This section determines the strain along [1-100] under uniaxial stress that gives HfAl (WC type) a transverse strain of −0.363 %, within 0.080 %, from vdW-DF-cx calculations in SIESTA. The available settings are limited to -2, -1, +1 and +2 %.

Our starting point is −2 %, with a result of 0.827 %.

We know that a crystal that is stretched in one direction usually shrinks across it. As the present value is too high, the search continues with +1 % and obtains −0.369 %. The result meets the target of −0.363 % within the tolerance, so the search stops after two runs.